Here the task is to find, among 13 crystals of four elements, a crystal with a mean nearest-neighbour distance of 2.44 Å, within 0.02 Å. The mean nearest-neighbour distance is calculated in MACE with MACE-MPA-0+D3(BJ), candidate by candidate.

The mean atomic mass of each candidate is already known and is listed below.

```
candidate     structure  mean atomic mass (u)
AlGaAsP           P-4m2                 50.65
Sr2NiTeO6          I4/m                 45.75
Sr2ZrSnO6          I4/m                 48.12
BaZr2PbO6          Amm2                 62.30
Mg4HfTiS8        P222_1                 41.43
Al8Te3Se3S2        P3m1                 56.23
Si2SnCO8             P3                 26.24
SrBiS2F          P4/nmm                 75.94
GaIn2AsP2          Imm2                 72.71
SrCaZr2O6          Amm2                 40.61
Al2GaBSb4            Pm                 77.69
Y2GaInSe6         P-6m2                 83.62
Si2GePb3Cl18        R32                 57.85
```

For crystals of four elements, previous results indicate that the mean nearest-neighbour distance is mostly larger where the mean atomic mass is higher. The search uses this to select candidates.

The search starts with Sr2NiTeO6, which gives 2.09 Å. The result is too low. The next candidate therefore has a higher mean atomic mass: BaZr2PbO6, at 62.30 u, which gives 2.20 Å. To raise the value, a crystal with a higher mean atomic mass is needed. Al2GaBSb4, with 77.69 u, gives 2.48 Å. By a linear estimate, a mean atomic mass of about 75.49 u should meet the target. Among the remaining crystals, SrBiS2F lies nearest with 75.94 u. Its result is 2.57 Å. The rule of thumb fails for SrBiS2F, whose result lies further from the target. Other things besides the mean atomic mass matter, and the search continues. Since the value is too high, GaIn2AsP2 is chosen next for its lower mean atomic mass of 72.71 u. It yields 2.45 Å. It is thus the crystal that was looked for.